For Ti2PtIrSi4 (Pm), the biaxial strain in the (100) plane is varied until the density reaches 8.962 g/cm³, within 0.030 g/cm³. Each value comes from SCAN in VASP 6.6.1. Settings available for runs: -3, -1.5, 0, +1.5 and +3 %. Intermediate values are not covered.

At +1.5 %, the calculation gives 8.692 g/cm³.
The current result is too low, and stretching a crystal usually lowers its density. The search therefore moves to 0 % and obtains 8.836 g/cm³.
The last two runs, joined by a straight line, point to about −1.3 %. The closest setting we can use is −1.5 %, giving 8.979 g/cm³.
This matches the target of 8.962 g/cm³ within tolerance. The search stops after three runs.